## Si3Ge2SnN8 (C2/m): strain along [100] under uniaxial stress for a specified minimum optical phonon frequency

This search finds the strain along [100] under uniaxial stress for which Si3Ge2SnN8 (C2/m) reaches a minimum optical phonon frequency of 109.24 cm⁻¹, with a tolerance of 0.80 cm⁻¹. Runs use PBEsol in the unnamed code. Runs are possible only at 0, +1.2, +2.4 and +3.6 %.

At 0 %, the result is 118.30 cm⁻¹.

The first run already used a setting at the end of the range, and its value came out too high. That leaves only the settings on one side of it, so the next run uses +1.2 %. It gives 114.88 cm⁻¹.

From a straight line through the last two points, the target lies near +3.2 %. At +3.6 %, the nearest setting, the result is 101.36 cm⁻¹.

A straight-line estimate gives about +2.2 %. The nearest setting, +2.4 %, yields 109.45 cm⁻¹.

The result lies within the tolerance, and no further runs are needed.